**Tuning the volume per atom of Ag6Mo (Fm-3m) by strain along [111] under uniaxial stress**

At which strain along [111] under uniaxial stress does the volume per atom of Ag6Mo (Fm-3m) reach 18.97 Å³, within 0.01 Å³? This was determined by EAM calculations in LAMMPS. The available settings are limited to -1.5, -1, -0.5 and 0 %.

A first calculation at 0 % gives a value of 19.04 Å³.

The result up to this point is too high. Given that stretching a crystal usually gives it more volume, the setting -1 % is taken next, and it gives 18.97 Å³.

The tolerance is satisfied with this run, which concludes the search after two runs.